Task: find the strain along [11-20] under uniaxial stress at which the band gap of RbAlSiO4 (P6_3) reaches 4.371 eV, within 0.010 eV. Calculations with LDA in Quantum ESPRESSO answer this. Structural relaxation was done separately, with PBE, before these runs. The answer must come from runs at -3, -1.5, 0, +1.5 and +3 %, since these are the only settings that can be computed.

The first run, at 0 %, gives 4.278 eV. This is too low, and one run does not show which direction raises it. A second run at +1.5 % gives 4.218 eV.

A linear estimate from the last two runs puts the target at about -2.3 %. The run at -3 %, the closest setting, gives 4.376 eV. With this result inside the tolerance, the search ends. It took three runs.